## Finding the strain along [1-100] under uniaxial stress that gives HfSe2 (CdI2 type) a target mean nearest-neighbour distance

Runs with PET-MAD-S 1.6+D3(BJ) in UPET are used to find the strain along [1-100] under uniaxial stress at which the mean nearest-neighbour distance of HfSe2 (CdI2 type) equals 2.6635 Å within 0.0002 Å. Calculations are available only at the following settings: -1.6, -0.8, 0, +0.8 and +1.6 %.

A first calculation at -1.6 % yields 2.6490 Å.

The value so far is too low. Since stretching a crystal usually moves its atoms apart, the next run moves to 0 %, which gives 2.6634 Å.

That falls within the tolerance, which ends the search. It took two runs in total.